The target is a maximum zone-centre phonon frequency without LO shift of 338.4 cm⁻¹ for Zn2SeS (P3m1), with an accepted deviation of 0.9 cm⁻¹. The required pressure is found from a series of PET-OMat-S+D3(BJ) calculations in UPET. No setting other than 0, 1, 2 and 3 GPa can be used in a run.

Starting at 0 GPa, the first result is 331.9 cm⁻¹. With the first run made at a limit of the range and its value too low, settings on only one side are left for consideration. 2 GPa is selected next. The result is 344.0 cm⁻¹. A straight line through the last two runs reaches the target at about 1.1 GPa. The nearest available setting, 1 GPa, is used next and gives 338.1 cm⁻¹. The search therefore ends, the target of 338.4 cm⁻¹ having been reached within the tolerance after three runs.